To find at which share of Al replaced by In the volume per atom of AlN (rock salt) comes to 11.29 Å³, within 0.20 Å³, we ran calculations with PBEsol in Quantum ESPRESSO. Runs are possible at 0, 25, 50, 75 and 100 % and at no other setting.

A first run at 0 % gives 8.26 Å³. The starting setting sat at the edge of what is available, and the value it produced is too low. That leaves only settings on one side. Running 25 % next gives 9.61 Å³. The straight line through the last two points crosses the target at about 56 %. Running at 50 %, the closest available setting, gives 10.73 Å³. The result moved toward the target but did not reach it. Continuing in the same direction, the run at 75 % gives 11.71 Å³. Between 50 % and 75 %, two adjacent settings, the result passes through 11.29 Å³, yet neither setting lands within the tolerance. The closest result is 11.71 Å³, from 75 %. A linear estimate places 11.29 Å³ at roughly 64 %.

A complete record of the runs, kept in the order in which they were made, is given below.

| share replaced (%) | volume per atom (Å³) |
|---|---|
| 0 | 8.26 |
| 25 | 9.61 |
| 50 | 10.73 |
| 75 | 11.71 |